Which of these 16 crystals that contain lead has a mean nearest-neighbour distance of 2.5849 Å, give or take 0.0400 Å? We work through them one by one with rVV10 runs in the unnamed code.

For guidance, the mean atomic mass of each candidate, already known:

```
candidate     structure  mean atomic mass (u)
PbTe               Cmcm                167.40
SnPbTeSe            R3m                133.12
NbSnPbC             R3m                107.71
Pb2SeO            P-4m2                127.34
SnPbTeC             R3m                116.38
Si2Pb2Te3Se3         Cm                109.03
ZnPbSe2            P3m1                107.63
PbS2           P4_2/nmc                 90.44
CdPbO2             P4mm                 87.90
PbI2             P6_3mc                153.67
Pb2SeS           P4/nmm                131.36
Pb4TeSeSO            Pm                135.43
ScTaPb2O6          Pmm2                 73.63
GePb6C5            P3m1                114.66
PbO              P6_3mc                111.60
SnPbO2               Cm                 89.48
```

Earlier results for crystals that contain lead show that those with a higher mean atomic mass mostly have a larger mean nearest-neighbour distance, which helps pick the next candidate. We started with PbTe. Its mean nearest-neighbour distance comes out at 3.0754 Å. Since the value exceeds the target, the next candidate is SnPbTeSe, whose mean atomic mass is lower at 133.12 u. Its result is 3.1298 Å. That went the wrong way for SnPbTeSe. Mean atomic mass clearly isn't the whole story, but the search goes on. Since the value exceeds the target, the next candidate is PbS2, whose mean atomic mass is lower at 90.44 u. Its result is 2.6099 Å. That settles it: this is the crystal we were looking for.